### The strain normal to the plane of SiGe7 (Pmm2) as a function of biaxial strain in the (100) plane, and where it meets the target

For SiGe7 (Pmm2), we look for the biaxial strain in the (100) plane that brings the strain normal to the plane to −1.393 %, allowing a tolerance of 0.100 %. Each run is a calculation with Tersoff in LAMMPS 22 Jul 2025. We should keep in mind that runs can only be made at the following settings: -3, -1.5, +1.5 and +3 %.

At −1.5 %, the starting point, the result is 0.705 %. The value so far is too high. Since a crystal that is stretched in a plane usually gets thinner across it, the next setting should lie on the side this indicates, and so we take +1.5 %, which gives −0.679 %. From a linear estimate based on the last two runs, the target should lie near +3.0 %. The run at +3 %, as close as the settings allow, gives −1.369 %. That lies within the tolerance of the target, so the search ends here.